Tuning the minimum direct gap of MgGeP2 (I-42d) through the biaxial strain in the (100) plane

We want to find the biaxial strain in the (100) plane at which the minimum direct gap of MgGeP2 (I-42d) reaches 1.26 eV, within 0.01 eV. To answer this, we run PBEsol calculations in the unnamed plane-wave code. We are restricted here to a fixed set of settings, namely -2, -1, 0, +1 and +2 %.

We begin at 0 %, which gives 1.29 eV. The result exceeds the target, and we do not yet know which way to go. So we try +2 %, where the value is 1.41 eV. Since the last change went in the wrong direction, we turn to -1 %, on the opposite side. The result is 1.22 eV. Between -1 % and 0 % there is no further setting to try, and the target of 1.26 eV sits between their results without either one being close enough. We therefore report 0 %, whose result of 1.29 eV is the closer one. If the value changed linearly between the two, the target would be reached at about -0.4 %.

The following table gathers every run discussed so far, listed in the order in which they were performed.

| strain (%) | minimum direct gap (eV) |
|---|---|
| 0 | 1.29 |
| 2 | 1.41 |
| -1 | 1.22 |